The aim is to find, among 12 crystals of space group Pmm2, one with a density of 8.49 g/cm³, within 0.30 g/cm³. Candidates are calculated one after another with MACE-MPA-0 in MACE 0.3.16.

The mean atomic mass of every candidate is known beforehand:

| candidate | mean atomic mass (u) |
|---|---|
| LiZr2Hf | 92 |
| Co2Ni6Pd3Pt | 82 |
| ScTaAlGa | 81 |
| AlNi6Sb | 63 |
| MnCo7 | 58 |
| Sc3Al2GaN6 | 29 |
| Na2TaNbO6 | 42 |
| Ca2CdGeO5 | 38 |
| TiAlCu6 | 57 |
| TiAl3 | 32 |
| K2TaNbS6 | 54 |
| Co6NiPt | 76 |

Among crystals of space group Pmm2, a higher mean atomic mass mostly goes with a higher density, according to earlier results. The search uses this as a guide.

For a start, Co2Ni6Pd3Pt is taken. Its density is 10.83 g/cm³.

The value lies above the target, so the next candidate needs a lower mean atomic mass. AlNi6Sb, with 63 u, gives 8.60 g/cm³.

This is the crystal the search was aiming for.